## Solution: choosing one of the films that contain hafnium by its density of states near the Fermi level

I want to find, among 12 films that contain hafnium, one with a density of states near the Fermi level of 1.039 states/eV per atom within 0.040 states/eV per atom. Each candidate is calculated separately with PBEsol in GPAW 26.7.0. Here is the mean nearest-neighbour distance of each candidate as known from earlier calculations.

\begin{tabular}{lrrr}
\hline
candidate & crystal structure & film & mean nearest-neighbour distance (Å) \\
\hline
ZrHfZn(110) & – & 9 Å, Zn at the surface & 2.81 \\
HfCo2Si(110) & P4/mmm & 7.9 Å & 2.42 \\
HfTa3(010) & Cmmm & 7.1 Å & 2.82 \\
HfWTe8(100) & P422 & 6.5 Å & 2.82 \\
Hf4ZnAu(100) & C2/m & 5.7 Å & 2.82 \\
HfNiGe2(100) & Pmn2\_1 & 5.8 Å & 2.51 \\
HfGe2(001) & Cmcm & 5.6 Å & 2.64 \\
HfTiC2(110) & P4/mmm & 11.2 Å & 2.19 \\
ZrHfCo4Si4(010) & C2/m & 3.7 Å & 2.31 \\
HfTiNb2C4(010) & C2/m & 4.7 Å & 2.15 \\
HfTiSi3Ge(100) & C2 & 4.3 Å & 2.50 \\
HfOs(110) & CsCl type & 6.8 Å & 2.74 \\
\hline
\end{tabular}

I choose using a trend from earlier results for films that contain hafnium: where the mean nearest-neighbour distance is larger, the density of states near the Fermi level is mostly higher as well.

I begin with HfCo2Si(110) and get a density of states near the Fermi level of 0.646 states/eV per atom. The result is below the target. Next I try HfGe2(001), whose mean nearest-neighbour distance is larger (2.64 Å), and obtain 0.476 states/eV per atom. This is against the rule of thumb: HfGe2(001) lies further from the target. Other factors besides the mean nearest-neighbour distance matter, so I keep searching. Since that falls short, I pick HfTa3(010), with the larger mean nearest-neighbour distance of 2.82 Å. Its result is 1.577 states/eV per atom. A linear estimate from the last two results gives a mean nearest-neighbour distance of about 2.73 Å. The closest remaining candidate is HfOs(110) (2.74 Å), which yields 0.853 states/eV per atom. The straight line through the last two results crosses the target at a mean nearest-neighbour distance of about 2.76 Å. I therefore calculate ZrHfZn(110) (2.81 Å), which gives 1.050 states/eV per atom. This crystal is the answer, and I need no further candidates.